We seek the biaxial strain in its plane at which GeSnI4 (single layer) attains an ionisation energy of 5.735 eV, within 0.009 eV, using PBE calculations in VASP. Calculations are, however, available only at -1.5, -0.75, 0, +0.75 and +1.5 %, so the answer must be drawn from these settings alone.

Starting at 0 %, one obtains 5.820 eV. To learn how the value responds, a second calculation is carried out at +0.75 %, the first having come out too high. It yields 5.865 eV.

A linear estimate from the last two points places the target near -1.42 %, so the next run is at -1.5 %, the closest setting available. It gives 5.731 eV. The target of 5.735 eV is thereby met to within the tolerance, and the search stops here.